Locating a desired value of band gap among crystals of space group Pmm2

Which of 9 crystals of space group Pmm2 comes to a band gap of 0.6 eV, within 0.1 eV, was determined through successive PBE calculations in Quantum ESPRESSO, one candidate per run. The candidates and their formation energy, as known from earlier calculations, are set out below.

```
candidate,formation energy (eV/atom)
In2Ag4SnSb,0.060
Al4SbP3,-0.475
ZrCrS2,-0.993
YSc6AlN8,-1.741
CsScSO,-1.986
ScNbPb2O6,-2.294
Si2GeC,0.373
Au5PdSn2,-0.136
BaSn2PbO6,-1.707
```

For crystals of space group Pmm2, earlier calculations indicate that the band gap is mostly smaller where the formation energy is higher. The search made use of this. The initial candidate, CsScSO, has a calculated band gap of 1.4 eV. The value being too high, the search turns to ZrCrS2, which has a higher formation energy (−0.993 eV/atom). Its calculated value is 0.0 eV. A linear estimate from the two latest results places the target near a formation energy of −1.419 eV/atom. The nearest remaining crystal is BaSn2PbO6 (−1.707 eV/atom), which yields 0.6 eV. This crystal is therefore the one that was sought, and the search ended there.